## Search among crystals of space group Cm for a chosen band gap

This entry searches 13 crystals of space group Cm for a band gap of 3.538 eV, within 0.100 eV. Each candidate is calculated in turn with RPBE in GPAW. The crystal structures had been relaxed with PBE before these calculations. Each candidate is listed below with its mean atomic mass, which is already known.

| candidate | mean atomic mass (u) |
|---|---|
| Hf2Ta3CrC6 | 85.32 |
| Ni8Si7Ge | 46.17 |
| AlGa2InO6 | 37.72 |
| Al2In4As3P3 | 69.24 |
| Hf2Ta3NbC6 | 88.73 |
| Hf2Ta3MoC6 | 88.99 |
| Al2GaAsP2 | 43.43 |
| ZrSi2SnO8 | 32.84 |
| Al3Ga5N8 | 33.85 |
| HfTi3O8 | 37.51 |
| Hf2Ta3WC6 | 96.31 |
| Al5GaAs4P2 | 47.19 |
| Pt8Si7Ge | 114.37 |

Earlier results for crystals of space group Cm show that a higher mean atomic mass mostly goes with a smaller band gap. This guides the choice of candidates. Al2GaAsP2 is calculated first. It gives 1.682 eV. The result is below the target. The next candidate should have a lower mean atomic mass. ZrSi2SnO8, at 32.84 u, gives 3.530 eV. This crystal is the match. The search took two runs.